The task: find the strain along [111] under uniaxial stress at which the mean nearest-neighbour distance of FeNi6Pt (Fm-3m) comes to 2.508 Å, within 0.003 Å. The runs use MACE-MPA-0 in MACE 0.3.16. Only a limited set of settings is available. It consists of -4.5, -3, -1.5 and 0 %.

We start at -4.5 %. The result is 2.489 Å.

Our value is too low. Because stretching a crystal usually moves its atoms apart, the search moves toward -3 %. That run gives 2.510 Å.

That is close enough to 2.508 Å. The search stops after two runs.